For LiPS3 (C2/m), the thickness of a film with (110) faces giving a band gap of 1.923 eV within 0.008 eV is sought through PBE calculations in GPAW. Runs are available at 5.6, 11.3, 16.9 and 22.5 Å and at no intermediate values.

The first run, at 5.6 Å, gives 2.087 eV. Here the first setting, taken from one end of the range, gave too high a result. Consequently, the search moves to 11.3 Å, which gives 2.070 eV. Still short of the target after a step in the right direction, the search continues at 16.9 Å, yielding 1.970 eV. Moving further in the same direction, we run at 22.5 Å and obtain 1.924 eV. This value is within the tolerance, and the search stops here after four runs.